## Matching a target Debye temperature within crystals that contain indium

The task is to find, among 14 crystals that contain indium, one with a Debye temperature of 273 K to within 10 K. I run PET-OMat-S in UPET for one candidate after another.

The mean nearest-neighbour distance of each candidate is known from earlier calculations and is listed below.

```
candidate      structure  mean nearest-neighbour distance (Å)
In2S3               R-3c                                 2.59
Al3Ga2InP6            Cm                                 2.39
In4SbAsP2          P-4m2                                 2.65
Ga3InAs4           P-43m                                 2.53
In3SbP2             P3m1                                 2.64
Al5Ga2InAs2P6         P1                                 2.41
In3Fe           P4_2/mnm                                 2.63
AlGa4InAs3P3          P1                                 2.43
ScInCu          P6_3/mmc                                 2.78
Sc2AlInN4           P2/m                                 2.20
Li2GaInO4           C2/m                                 2.07
Y2Ga9InN12            P1                                 1.99
In2Cu2TeS3            C2                                 2.41
ScAlInBP4             Cm                                 2.23
```

The choice follows what earlier results show for crystals that contain indium, namely that the Debye temperature tends to fall as the mean nearest-neighbour distance rises.

I start with In3SbP2, which gives 237 K.

That is too low, so I take a crystal with a smaller mean nearest-neighbour distance next: In2S3, whose mean nearest-neighbour distance is 2.59 Å. It gives 254 K.

A linear estimate from the last two results gives a mean nearest-neighbour distance of roughly 2.53 Å. The closest remaining candidate is Ga3InAs4 (2.53 Å), which yields 282 K.

This crystal meets the target, and I end the search.